For 9 crystals with the cubic perovskite structure, the task is to find one whose refractive index at 589 nm with excitons equals 1.97 within 0.01, by calculating the refractive index at 589 nm with excitons of single candidates in VASP 6.6.1 with HSE06+BSE. Prior to these calculations, the structures had been relaxed using HSE06.

The mean atomic mass is known for all candidates, as shown in the table.

```json
[
  {"candidate": "BaZrO3", "mean atomic mass (u)": 55},
  {"candidate": "LaGaO3", "mean atomic mass (u)": 51},
  {"candidate": "BaSnO3", "mean atomic mass (u)": 61},
  {"candidate": "LaAlO3", "mean atomic mass (u)": 43},
  {"candidate": "CaSiO3", "mean atomic mass (u)": 23},
  {"candidate": "LuGaO3", "mean atomic mass (u)": 59},
  {"candidate": "YGaO3", "mean atomic mass (u)": 41},
  {"candidate": "LuAlO3", "mean atomic mass (u)": 50},
  {"candidate": "SrSiO3", "mean atomic mass (u)": 33}
]
```

Among crystals with the cubic perovskite structure, a higher mean atomic mass has mostly been found together with a higher refractive index at 589 nm with excitons in earlier results, and the search is guided accordingly.

BaSnO3 was calculated first and yielded 2.23. To bring the value down, the search moved to a lower mean atomic mass: SrSiO3, with 33 u, gave 1.98. The result lies within the tolerance, and the crystal is taken as the one that was looked for.